**Search over share of Ag replaced by Na for the target mean nearest-neighbour distance of LiAgS (half-Heusler)**

Objective: find the share of Ag replaced by Na at which the mean nearest-neighbour distance of LiAgS (half-Heusler) reaches 2.6508 Å, within 0.0040 Å. Method: PBE calculations in VASP. Only the settings 0, 25, 50, 75 and 100 % can be run.

A first calculation at 100 % returns 2.6878 Å.

The first run used an end setting of the range and the result was too high. Only settings on one side remain. The next run uses 75 %, which gives 2.6528 Å. The result meets the target of 2.6508 Å within tolerance. The search ends after two runs.